Looking among crystals that contain magnesium for a given formation energy

I look among 13 crystals that contain magnesium for one with a formation energy of −2.7241 eV/atom, to within 0.0900 eV/atom. Each candidate is calculated in turn with PBEsol in VASP.

Table of mean nearest-neighbour distance for the candidates, taken from earlier calculations:

```
candidate    structure  mean nearest-neighbour distance (Å)
Mg4ZrGeO8         C2/m                                1.960
MgZn4CdSe6          C2                                2.467
Mg2GeSnO6           Pm                                1.911
Mg2BiCl            R3m                                2.648
Mg2PtSi       P6_3/mmc                                2.640
Mg2Cd2TeS3        Pmmm                                2.683
Mg4OsN4          P-43m                                2.071
Mg5HgO6           Cmmm                                2.110
MgCl2           Pna2_1                                2.342
Mg2HgSeS2         Imm2                                2.484
MgNi         CsCl type                                2.607
Mg3Pd       Cu3Au type                                2.940
Mg2CdPt       P6_3/mmc                                2.692
```

Among crystals that contain magnesium, a larger mean nearest-neighbour distance has mostly gone with a higher formation energy in earlier results, so I let the mean nearest-neighbour distance guide my choice.

For Mg2BiCl, the first candidate, the formation energy is −0.5784 eV/atom. Since the value is too high, I pick Mg4ZrGeO8, whose mean nearest-neighbour distance is smaller at 1.960 Å. Result: −2.7122 eV/atom. It matches −2.7241 eV/atom within the tolerance, so this is the crystal I wanted.